### Locating a target band gap among crystals that contain phosphorus

Which of the 11 crystals that contain phosphorus reaches a band gap of 2.08 eV, within 0.20 eV? To answer this, HSE06@PBE calculations in GPAW are run for one candidate at a time. The crystal structures had been relaxed with PBEsol before these calculations. For every candidate, the known mean atomic mass is given in the following table.

```
candidate            mean atomic mass (u)
In2BP3 (I-4m2)                      55.56
Al6P5N (P31m)                       27.56
AlGa4As2P3 (Cm)                     54.86
Al4Sb3P (P-4m2)                     63.02
Al5GaAsPN4 (P3)                     30.55
AlGa5As3P3 (Cm)                     57.77
Mg2Be4P3N (Cm)                      19.16
Bi4PClO4 (C2/m)                     96.63
K2BiPCO7 (P2_1/m)                   36.85
BaNa2MgP2O8 (P-3m1)                 28.40
CdAsP (I2_12_12_1)                  72.77
```

In earlier results for crystals that contain phosphorus, the band gap is mostly smaller where the mean atomic mass is higher. This is used to choose the next candidate.

Starting with AlGa5As3P3, the calculation gives 1.87 eV. Too low. Next comes In2BP3, whose mean atomic mass is lower, at 55.56 u, and its result is 1.01 eV. Contrary to expectation, the value for In2BP3 is further from the target, showing that the mean atomic mass is not the only factor. The search continues from here. With the result too low, K2BiPCO7 is chosen for its lower mean atomic mass of 36.85 u. It yields 5.32 eV. According to a straight line through the last two points, a mean atomic mass of about 50.92 u should meet the target. The closest remaining choice, AlGa4As2P3 at 54.86 u, gives 2.09 eV. Here the search stops, since this crystal meets the target within the tolerance.